Determination of the biaxial strain in its plane at which Zr2Hf2Se3S5 (single layer) attains a prescribed effective electron mass

The biaxial strain in its plane at which the effective electron mass of Zr2Hf2Se3S5 (single layer) reaches 0.46 mₑ, within 0.01 mₑ, is determined from calculations with PBE in GPAW 26.7.0. Runs can be carried out at -1.5, 0, +1.5 and +3 % and at no other settings.

The first calculation, at 0 %, gives 0.41 mₑ. With the value too low and the direction of change not yet known, a second setting, +1.5 %, is tried. This gives 0.46 mₑ. The target value, 0.46 mₑ, is thus reached within the tolerance, and the search was stopped.